For Si6GeSn (R3m), the biaxial strain in the (0001) plane giving a density of 3.29 g/cm³ (within 0.01 g/cm³) is determined by a series of PBEsol runs in GPAW. Calculations are available for 0, +1.2, +2.4 and +3.6 % only.

At 0 %, the first run yields 3.40 g/cm³. The result is too high, and stretching a crystal usually lowers its density. The next setting is therefore +1.2 %, for which 3.34 g/cm³ is obtained. Linear estimation from the last two results gives about +2.2 %. At +2.4 %, the nearest setting available, 3.28 g/cm³ is obtained. The target is thus met within the tolerance after three runs.

All runs described above are listed below in the order in which they were made.

| strain (%) | density (g/cm³) |
|---|---|
| 0 | 3.40 |
| 1.2 | 3.34 |
| 2.4 | 3.28 |